## Which of the crystals of three elements has the wanted band gap

Here is how I searched 9 crystals of three elements for a band gap of 5.8 eV, within 0.2 eV. The runs used PBE0@PBE in GPAW 26.7.0, one candidate at a time. All crystal structures come from an earlier relaxation with PBE. These are the known mean atomic masses of the candidates:

```
candidate,structure,mean atomic mass (u)
Al3BN4,P-43m,18.47
MgCd3Te4,P3m1,108.99
SrZrO3,cubic perovskite,45.37
GaBAs2,P-4m2,57.59
CsSrI3,P1,120.25
AlAsO3,R3m,29.98
Cd3Te2Se,P6_3mc,111.90
Ca4HfO6,R-3c,39.53
AgBiS2,R-3m,95.24
```

For crystals of three elements, earlier results show a clear trend. A higher mean atomic mass usually means a smaller band gap. So I picked candidates with that in mind. The first run was for AlAsO3. It gave a band gap of 6.2 eV. The value was too high, so the next candidate needed a higher mean atomic mass. Ca4HfO6 has 39.53 u. Its result was 6.3 eV. That didn't follow the rule. The result for Ca4HfO6 moved away from the target, so more than mean atomic mass matters here. I kept going. To lower the result, a candidate with a higher mean atomic mass is selected: SrZrO3 (45.37 u), giving 5.9 eV. This one fits, so I stopped here.